Y (hcp): pressure needed for a chosen elastic constant C12

For Y (hcp), the pressure is varied until the elastic constant C12 is 29 GPa within 1 GPa. Each run is a PET-OMAD-S calculation in UPET. Possible settings: 0, 1, 2 and 4 GPa only.

The first run, at 0 GPa, gives 20 GPa. The first run used an extreme setting and gave a value that is too low, so only settings on one side remain. Next is 2 GPa, which gives 24 GPa. A linear estimate from the last two runs points to about 4.5 GPa. The closest available setting, 4 GPa, gives 29 GPa. The search ends with this run, as the result lies within the tolerance.